At what biaxial strain in the (001) plane does the maximum zone-centre phonon frequency without LO shift of Si (Ia-3) reach 451.97 cm⁻¹, within 5.00 cm⁻¹? We answer this with PBE calculations in Quantum ESPRESSO. Runs are limited to -1.5, 0, +1.5 and +3 %, and no intermediate settings are available.

A first calculation is made at 0 % and gives 437.82 cm⁻¹. As the result is too low and the direction of change is not yet known, a second calculation follows at -1.5 %. It yields 461.00 cm⁻¹. No setting meets the tolerance. The target of 451.97 cm⁻¹ lies between the results for the neighbouring settings -1.5 % and 0 %, but neither is close enough. The closer of the two is -1.5 %, with 461.00 cm⁻¹, and a straight line between the two results reaches the target at about -0.9 %.